At what pressure does the volume per atom of MoSi2 (I4/mmm) reach 13.21 Å³, within 0.03 Å³? Calculations with PBEsol in VASP 6.6.1 are used to answer this. The available settings are limited to 0, 3, 6, 9 and 12 GPa.

The first run, at 0 GPa, gives 13.28 Å³. Given that pressure lowers the volume per atom and that the present value is too high, the next run uses 6 GPa. Its result is 12.94 Å³. The target lies between the results at 0 GPa and 6 GPa, so the next run is at 3 GPa, between the two. It gives 13.11 Å³. No setting meets the target. The target lies between the results for the neighbouring settings 0 GPa and 3 GPa, but neither is within the tolerance. The closest is 0 GPa, with 13.28 Å³. Linear interpolation between the two results reaches 13.21 Å³ at about 1.2 GPa.